## Locating a desired mean nearest-neighbour distance among crystals of space group C222

Which of 10 crystals of space group C222 has a mean nearest-neighbour distance of 1.924 Å, within 0.050 Å? Candidates were calculated one after another with SevenNet-l3i5 in SevenNet 0.13.0. Already known for all candidates, the mean atomic mass is shown below.

| candidate | mean atomic mass (u) |
|---|---|
| AuHgPb8 | 205.52 |
| Sc4GeSnTe8 | 99.43 |
| Ti3Al4Ni2 | 40.99 |
| Ti2GeO6 | 29.37 |
| Zr2GeO6 | 39.01 |
| NiPdSn8 | 111.48 |
| TiCr2Sn6 | 96.01 |
| Hf2GeO6 | 58.40 |
| AuBi8Sb | 199.06 |
| Zr3HfO8 | 48.35 |

Earlier results for crystals of space group C222 show that those with a higher mean atomic mass mostly have a larger mean nearest-neighbour distance, and this trend guided the choice of candidates.

Starting with Ti3Al4Ni2, we obtain a mean nearest-neighbour distance of 2.615 Å. With the value above the target, we turned to Ti2GeO6, whose mean atomic mass is lower at 29.37 u, giving 1.783 Å. Assuming a linear relation between the last two points, the target corresponds to a mean atomic mass of roughly 31.34 u. Among the candidates left, Zr2GeO6 is closest at 39.01 u, and it yields 1.854 Å. With the results in hand and the search rule applied, the wanted crystal is expected to have a mean atomic mass between 39.01 u and 40.99 u. Among the candidates not yet tried, none lies in that range, and the search therefore ends here. The closest value was found for Zr2GeO6, namely 1.854 Å.